Which of 12 crystals that contain gallium reaches a shear modulus of 16.5 GPa, within 1.0 GPa? We answer this with SevenNet-0 in SevenNet, calculating one candidate at a time. Earlier calculations supply these values of the mean nearest-neighbour distance for the candidates:

| candidate | mean nearest-neighbour distance (Å) |
|---|---|
| YAl4Ga4InN10 (Pm) | 2.101 |
| Al2GaAsP2 (Cm) | 2.393 |
| Sc2GaInS6 (R3) | 2.517 |
| LaYGa2O6 (P-3m1) | 2.019 |
| AlGa2Sb3 (P3m1) | 2.692 |
| Ga4P3F3 (Cm) | 2.100 |
| MnGaNiRh (Pmmm) | 2.610 |
| Al3Ga2As4P (R3m) | 2.448 |
| Zn2GaNO2 (Cmc2_1) | 1.942 |
| Ga3SbAsP (Imm2) | 2.474 |
| V4GaTe8 (F-43m) | 2.682 |
| Mg3GaN (Pm-3m) | 2.353 |

In earlier results, crystals that contain gallium whose mean nearest-neighbour distance is larger mostly show a shear modulus that is lower. The choice of candidates relies on this.

LaYGa2O6 comes first and gives a shear modulus of 51.0 GPa. To bring the value down, the next candidate is Ga3SbAsP, with a larger mean nearest-neighbour distance of 2.474 Å. It gives 22.0 GPa. The last two results, joined by a straight line, point to a mean nearest-neighbour distance of about 2.560 Å. Of the candidates left, Sc2GaInS6 lies closest with 2.517 Å. It gives 24.6 GPa. The rule of thumb fails for Sc2GaInS6, whose result moves away from the target. Other factors besides the mean nearest-neighbour distance matter. To bring the value down, the next candidate is MnGaNiRh, with a larger mean nearest-neighbour distance of 2.610 Å. It gives 38.6 GPa. With MnGaNiRh, the value moves away from the target, which shows that the mean nearest-neighbour distance is not the only factor at work. Since the value is too high, we move to a larger mean nearest-neighbour distance and calculate AlGa2Sb3 (2.692 Å), which yields 16.6 GPa. This crystal reaches the target of 16.5 GPa within the tolerance, and the search stops.